Choosing the thickness of a hydrogen-capped film with (10-10) faces that gives Ge (P6_3/mmc) its target ionisation energy

We seek the thickness of a hydrogen-capped film with (10-10) faces at which Ge (P6_3/mmc) has an ionisation energy of 4.030 eV (tolerance 0.030 eV). The ionisation energy is calculated with LDA, using CP2K 2026.2. The available settings are 3.5, 6.9, 10.4 and 13.9 Å. Runs cannot be performed anywhere else.

Starting at 13.9 Å, the calculation gives 3.760 eV. Since the first run was already at an end of the range and came out too low, all remaining settings lie on one side. 6.9 Å is next and gives 4.036 eV. This is within the tolerance of the target, so the search ends here.